Our goal is a band gap of 0.488 eV, within 0.040 eV, and the candidates are 15 crystals that contain selenium. Each is calculated separately with B3LYP using VASP. It should be kept in mind that the geometries come from a prior relaxation with PBE+D3(BJ).

Below, the candidates are listed together with their mean atomic mass, which is already known.

| candidate | mean atomic mass (u) |
|---|---|
| Sn4Se3S5 (Cm) | 72.67 |
| Al4Se3S (P3m1) | 47.11 |
| Sb4Se3S3 (P2/m) | 82.01 |
| Bi6TeSe5 (P3m1) | 148.03 |
| GaIn3Se4 (P3m1) | 91.26 |
| In2TeSe (Cm) | 109.05 |
| In2TeSe (R3m) | 109.05 |
| Al2GaIn9Se12 (P31m) | 87.70 |
| Hf3Se2S4 (P3m1) | 91.29 |
| ScInTeSe2 (R3m) | 89.06 |
| Bi2TeSe2 (R-3m) | 140.70 |
| MoSeS (P-6m2) | 68.99 |
| Zr2Sn3Se5S5 (P3m1) | 72.92 |
| ScAsTeSe2 (R3m) | 81.08 |
| CuSbSe2 (Pnma) | 85.81 |

For crystals that contain selenium, earlier results suggest that the mean atomic mass and the band gap tend to move in opposite directions: a higher mean atomic mass mostly comes with a smaller band gap. This guides the choice of candidates. Our first calculation is for Bi2TeSe2, and it returns a band gap of 1.348 eV. That result is too high, so a crystal with a higher mean atomic mass comes next: Bi6TeSe5, whose mean atomic mass is 148.03 u. It gives 0.468 eV. With that, the search is over, since this crystal matches the target within the tolerance after two runs.